### A target minimum direct gap among crystals that contain bismuth

The aim here is to find, among 10 crystals that contain bismuth, one with a minimum direct gap of 2.432 eV to within 0.060 eV. Each candidate is calculated in turn using PW91 in SIESTA 5.4.2. The crystal structures had been relaxed beforehand with PBEsol.

Each candidate's mean atomic mass is known in advance, as the following table shows.

| candidate | mean atomic mass (u) |
|---|---|
| Li2NbBiO6 (R-3) | 41.2 |
| KBiO2 (R-3m) | 70.0 |
| BiFeO3 (R3c) | 62.6 |
| LiCr4BiO8 (I-4m2) | 39.4 |
| K4BiPCl12 (R-3m) | 45.7 |
| BiF3 (Pnma) | 66.5 |
| K4NbBiCl12 (R-3m) | 49.1 |
| Li2LuBiS4 (C2/m) | 65.8 |
| ScBiO3 (P4mm) | 60.4 |
| AlBiO3 (P4mm) | 56.8 |

Earlier results for crystals that contain bismuth show that those with a higher mean atomic mass mostly have a larger minimum direct gap, which helps guide the choice here.

The search opens with BiF3, and its minimum direct gap is 5.205 eV. Since the result is above the target, the next candidate should have a lower mean atomic mass. We pick Li2NbBiO6 (41.2 u), which gives 1.655 eV. A linear estimate from the last two results points to a mean atomic mass near 46.7 u. The nearest remaining candidate is K4BiPCl12, at 45.7 u, which yields 1.080 eV. The outcome for K4BiPCl12 runs against the rule of thumb, so the mean atomic mass cannot be all that matters. We proceed with the remaining candidates. With the result below the target, we try AlBiO3, whose mean atomic mass of 56.8 u is higher. Its result is 2.474 eV. This is the crystal we were looking for, so the search stops here.